Among 8 crystals of space group I-4m2, one with a lattice thermal conductivity at 300 K of 19 W/(m K), within 1 W/(m K), was sought. Each candidate was calculated in turn with PET-OMAD-S+D3(BJ) in UPET. For all candidates the mean atomic mass was known in advance:

\begin{tabular}{lr}
\hline
candidate & mean atomic mass (u) \\
\hline
Al2GaSb2As & 73.69 \\
Al2GaAs3 & 58.08 \\
ZnCd2S3 & 64.40 \\
Al2InAs3 & 65.59 \\
Al2InSb2As & 81.20 \\
Al2BAs3 & 48.26 \\
ZnCd2Te3 & 112.17 \\
ZnCd2Se3 & 87.85 \\
\hline
\end{tabular}

Among crystals of space group I-4m2, earlier results had shown that the lattice thermal conductivity at 300 K was mostly lower where the mean atomic mass was higher. The candidates were picked with this in mind.

The calculation for ZnCd2Se3, taken first, gave 5 W/(m K).

This was too low, so a crystal with a lower mean atomic mass came next: ZnCd2S3, whose mean atomic mass was 64.40 u. It gave 10 W/(m K).

The result was too low. Next came Al2BAs3, with a lower mean atomic mass of 48.26 u, which gave 40 W/(m K).

From the last two results, a linear estimate placed the target near a mean atomic mass of 59.56 u. The candidate closest to this, Al2GaAs3 with 58.08 u, gave 33 W/(m K).

Across four runs, the best result was 10 W/(m K), obtained for ZnCd2S3. The results and the rule guiding the search indicated that the wanted crystal should have a mean atomic mass between 58.08 u and 64.40 u. Since no untried candidate lay in that range, the search was ended there.